Crystals that contain gallium: a search on transverse speed of sound

Which of 9 crystals that contain gallium gives a transverse speed of sound of 4.3 km/s? We accept results within 0.1 km/s. Calculations use PET-MAD-S 1.6 in UPET, one candidate at a time. Known values of mean atomic mass for the candidates:

```
candidate	structure	mean atomic mass (u)
GaN	wurtzite	41.87
Ga2B3N5	Cm	24.19
AlGaAsN	Pmm2	46.41
Al3Ga2InAs3P3	Cm	54.41
GaB3P4	Cm	28.26
Ga4Sb3P	P-43m	84.39
AlGa4As5	R3m	68.05
Al2GaInSb4	P3m1	90.69
GaAg2Sn	P-6m2	101.04
```

Earlier results for crystals that contain gallium show a trend. Those with a higher mean atomic mass mostly have a lower transverse speed of sound. We use this to guide the choice.

We start with AlGaAsN. The result is 3.5 km/s. Since the value is too low, we look for a lower mean atomic mass. GaB3P4 has 28.26 u. It gives 5.7 km/s. From a linear estimate, the target sits at a mean atomic mass of about 39.81 u. GaN (41.87 u) is the closest candidate left. We get 4.2 km/s. This is the crystal the search was after. It took three runs to find it.